# Biaxial strain in the (0001) plane as a control parameter for the mean nearest-neighbour distance of WSe2 (P6_3/mmc)

It is to be determined at which biaxial strain in the (0001) plane the mean nearest-neighbour distance of WSe2 (P6_3/mmc) reaches 2.556 Å, within 0.001 Å. This is answered by calculations with vdW-DF-C09 in SIESTA 5.4.2. Only the settings -1.2, 0, +1.2 and +2.4 % are available for runs.

The search is started at +1.2 %, where 2.564 Å is found. Because stretching a crystal usually moves its atoms apart and the current value is too high, −1.2 % is chosen for the next run. It yields 2.549 Å. A straight line through the last two runs reaches the target at about −0.1 %. The nearest available setting, 0 %, is used next and gives 2.556 Å. With this result inside the tolerance, the search is complete after three runs.